The search covers 9 crystals with the zinc-blende structure, looking for one with a band gap of 1.60 eV, within 0.06 eV. Each candidate is calculated separately with PBE+D4 in VASP. The structures themselves come from an earlier relaxation with PBE. For each candidate, the table below gives its mean atomic mass, which is known beforehand.

| candidate | mean atomic mass (u) |
|---|---|
| BeSe | 43.99 |
| GaP | 50.35 |
| BP | 20.89 |
| InP | 72.90 |
| AgI | 117.39 |
| CdS | 72.23 |
| AlAs | 50.95 |
| AlP | 28.98 |
| BeS | 20.54 |

Within crystals with the zinc-blende structure, earlier results link a higher mean atomic mass to a smaller band gap in most cases. That link steers the choice.

The first candidate is BeSe, with a band gap of 2.66 eV.

The result is too high. Aiming lower, we pick a candidate with a higher mean atomic mass, namely InP with 72.90 u, and obtain 0.45 eV.

A linear estimate from the last two results points to a mean atomic mass near 57.86 u. The closest remaining candidate is AlAs, with 50.95 u, and its result is 1.50 eV.

A straight-line estimate from the last two runs calls for a mean atomic mass of around 48.86 u. Next comes GaP, the nearest remaining candidate at 50.35 u, which gives 1.59 eV.

This is the crystal the search was looking for, found after four runs.